For WMo2N3 (P6_3/mmc), we seek the pressure that yields a volume per atom of 9.94 Å³ to within 0.01 Å³, by means of PBE calculations in CP2K. Runs are available exclusively at 0, 2.5, 5 and 7.5 GPa, and no intermediate settings were examined.

An initial run at 0 GPa yields 10.08 Å³. The present value is too high. Because pressure lowers the volume per atom, the appropriate next setting is 2.5 GPa, and this yields 10.02 Å³. A linear estimate based on the last two runs places the target near 5.8 GPa. The closest setting available is 5 GPa, which yields 9.95 Å³. The target is reproduced within the tolerance, and the search terminates at this point.